# Finding the biaxial strain in the (001) plane at which HfRh3 (Cu3Au type) reaches a set volume per atom

For HfRh3 (Cu3Au type), find the biaxial strain in the (001) plane at which the volume per atom comes to 14.622 Å³ within 0.030 Å³. Each run is a calculation with r2SCAN in VASP. Runs can be done only at -3.6, -2.4, -1.2 and 0 %.

A first calculation at −1.2 % yields 14.796 Å³.

So far the result is too high, and stretching a crystal usually gives it more volume. This points to −3.6 % as the next setting. It gives 14.452 Å³.

By a linear estimate from the last two runs, the target lies near −2.4 %. The closest setting available, −2.4 %, gives 14.621 Å³.

The search therefore ends here, after three runs, with a result close enough to 14.622 Å³.